The question was which of these 9 elemental crystals has a Fermi velocity of 2.892 ×10⁵ m/s, give or take 0.500 ×10⁵ m/s. I ran the candidates one by one with PBE+D4 in VASP.

From earlier calculations, the candidates have the following mean nearest-neighbour distances.

| candidate | mean nearest-neighbour distance (Å) |
|---|---|
| Na (bcc) | 3.61 |
| Al (fcc) | 2.82 |
| Ca (I4/mmm) | 3.75 |
| Sr (bcc) | 4.07 |
| La (I4/mmm) | 3.60 |
| S (R-3m) | 2.54 |
| Au (fcc) | 2.90 |
| S (Pm-3m) | 2.54 |
| In (I4/mmm) | 3.30 |

Earlier results help here. For elemental crystals, those with a larger mean nearest-neighbour distance mostly show a lower Fermi velocity. So the mean nearest-neighbour distance guides the search.

The first candidate was Au. Its Fermi velocity came out at 13.445 ×10⁵ m/s.

The result was above the target. So I went to a larger mean nearest-neighbour distance and chose Sr (4.07 Å). That gave 2.910 ×10⁵ m/s.

That matches 2.892 ×10⁵ m/s within the tolerance. This is the one. It took two runs.